Search over biaxial strain in the (001) plane for SrLa2P2Cl2 (Cc), target in-plane stress 0.26 GPa within 0.06 GPa, using PBEsol in VASP. Choice of setting is restricted to -1, -0.5, +0.5 and +1 %.

Start at +1 %, giving 0.55 GPa. The value is too high. Since more stretching needs more tensile stress, the next setting is +0.5 %, which gives 0.28 GPa. That meets the target of 0.26 GPa within tolerance after two runs. Search complete.